The minimum direct gap of KBrO3 (R3m) as a function of biaxial strain in the (0001) plane: locating a target value

This protocol describes a search for the biaxial strain in the (0001) plane at which the minimum direct gap of KBrO3 (R3m) equals 4.11 eV within 0.01 eV. All runs use r2SCAN in GPAW. No settings other than 0, +1.2, +2.4 and +3.6 % can be used for a run.

At 0 %, the first calculation gives 3.94 eV. Because the opening run was made at an extreme setting and already gave a value that is too low, the search can only move in one direction. We continue with +1.2 %, which yields 3.99 eV. Drawing a straight line through the last two results, we expect the target near +4.1 %. The closest setting we can use is +3.6 %. It gives 4.11 eV. This lies within the tolerance around the target of 4.11 eV, so the search ends after three runs.